I tried to determine the biaxial strain in the (001) plane at which GaP (zinc blende) reaches a mean nearest-neighbour distance of 2.3454 Å, allowing a deviation of 0.0010 Å. All runs were done with PBEsol in VASP. My calculations are limited to the settings -1, 0, +1 and +2 %.

I started at 0 % and got 2.3535 Å. Because stretching a crystal usually moves its atoms apart, and my value was too high, I tried -1 % next and obtained 2.3449 Å. That is close enough to the target of 2.3454 Å, and the search ended after two runs. If I interpolate between the runs, exactly 2.3454 Å would be reached at about -0.94 %.